### Finding a wanted band gap among crystals of three elements

In this section I look among 11 crystals of three elements for one whose band gap is 4.39 eV, to within 0.20 eV. Each candidate was calculated in turn with HSE06@PBE, using GPAW. The crystal structures used here had previously been relaxed with PBEsol.

For each candidate the mean atomic mass is already known. It is listed in the following table.

| candidate | mean atomic mass (u) |
|---|---|
| Ta3SbO10 (Pm) | 58.9 |
| Mg3SeO6 (R-3) | 24.8 |
| Cd4SiS6 (Cc) | 60.9 |
| LaBrCl2 (Pm) | 72.4 |
| Zn4CdTe5 (Cm) | 101.2 |
| CsP4F13 (I-4) | 28.0 |
| Cd2SeS (Pm) | 84.0 |
| Zn2SO (Cm) | 44.7 |
| KSbO3 (R-3) | 41.8 |
| Si3GeO8 (P3) | 23.7 |
| Al3GaO6 (R32) | 24.7 |

Among crystals of three elements, a higher mean atomic mass has mostly gone together with a smaller band gap in earlier results, and I let this guide my choice. For Ta3SbO10, the first candidate, I obtain 3.58 eV. This is too low, so I turned to a crystal with a lower mean atomic mass: Zn2SO, whose mean atomic mass is 44.7 u. It gives 2.66 eV. With Zn2SO the value went the wrong way, against the expected tendency. Clearly the mean atomic mass does not settle the matter alone, and the search goes on. As the value is too low, I went on to Si3GeO8, whose mean atomic mass of 23.7 u is lower. The calculation gives 6.64 eV. A linear estimate from the last two results places the target near a mean atomic mass of 35.6 u. The closest remaining candidate is KSbO3 (41.8 u), which gives 4.51 eV. This is the crystal I was looking for, so the search ends here, after four runs.